The aim is to find the pressure at which SiBi12O20 (I23) has a minimum direct gap of 2.611 eV, within 0.006 eV. Each run is a PBEsol calculation in VASP. Runs can only be done at 0, 3, 6 and 9 GPa.

A first run at 0 GPa gives 2.662 eV. The first run used a setting at one end of the range, and its result was too high. Only settings on one side of it remain. The next run uses 3 GPa and gives 2.615 eV. This is within the tolerance. The search is complete.